## Strain along [001] under uniaxial stress required for a given density in ZrN (rock salt)

The aim is the strain along [001] under uniaxial stress giving ZrN (rock salt) a density of 7.255 g/cm³, within 0.007 g/cm³, found by PBE calculations in SIESTA. The computed data cover only the settings -2.4, -1.6, -0.8 and 0 %.

Run one, at 0 %, gives 7.168 g/cm³.

With the current value too low, the search moves to -1.6 %, because stretching a crystal usually lowers its density. This setting gives 7.240 g/cm³.

Continuing in the same direction to -2.4 % gives 7.275 g/cm³.

The target of 7.255 g/cm³ lies between the results for the adjacent settings -2.4 % and -1.6 %, neither of which is within the tolerance. The search therefore ends without a match. The nearest result, 7.240 g/cm³, belongs to -1.6 %, and linear interpolation places the target at about -1.94 %.